Finding a crystal with a given density among crystals that contain silicon

The target is a density of 14.90 g/cm³, with a tolerance of 0.20 g/cm³. There are 12 crystals that contain silicon to choose from. We calculate them one at a time, with vdW-DF3-opt1 in Quantum ESPRESSO 7.5.

The table below lists the mean atomic mass of every candidate. These values are already known.

| candidate | mean atomic mass (u) |
|---|---|
| Ga4SiGeSe2 (I-4) | 67.19 |
| SiO2 (Pa-3) | 20.03 |
| Be2SiSnP4 (I-4) | 36.09 |
| Pt2Si (antifluorite) | 139.41 |
| Mo3SiGe5 (C2) | 75.45 |
| CdAgAuSiSe4 (I-4) | 95.15 |
| Cu7Si (Fm-3m) | 59.11 |
| Ca2SiO4 (I4/mmm) | 24.61 |
| Pd2Si (antifluorite) | 80.31 |
| Si3Ge2C (Cmc2_1) | 40.25 |
| SiGe (wurtzite) | 50.36 |
| TiSi2 (Fddd) | 34.68 |

Here is a useful pattern from earlier results. Among crystals that contain silicon, the density is mostly higher when the mean atomic mass is higher. This guides the search.

The search starts at SiGe. There the density is 3.94 g/cm³. The target is higher than this. We move to a crystal with a higher mean atomic mass. That is Pt2Si, at 139.41 u. The result is 14.94 g/cm³. Here we have found the crystal we were looking for. No more candidates need checking.